**W2TeSe3 (P3m1): finding the biaxial strain in the (0001) plane that gives the wanted minimum direct gap**

This search looks for the biaxial strain in the (0001) plane giving W2TeSe3 (P3m1) a minimum direct gap of 0.88 eV, with a tolerance of 0.01 eV. Each run is an optB88-vdW calculation in CP2K 2026.2. For reference, the available settings are -0.5, 0, +0.5 and +1 %, and no others.

We begin at 0 %, which gives 0.97 eV. Too high so far. A second run at +0.5 % is needed to see which way to move. Result: 0.92 eV. On a straight line through the last two results, the target would lie at about +0.90 %. The nearest setting to hand is +1 %. It gives 0.86 eV. Closing this one unmatched. +1 % is the closest result (0.86 eV), but like its neighbour it sits outside the tolerance. Since 0.88 eV lies between the results for +0.5 % and +1 %, a straight-line estimate puts it at about +0.83 %.

The runs above are tabulated here in the sequence they were done.

| strain (%) | minimum direct gap (eV) |
|---|---|
| 0 | 0.97 |
| 0.5 | 0.92 |
| 1 | 0.86 |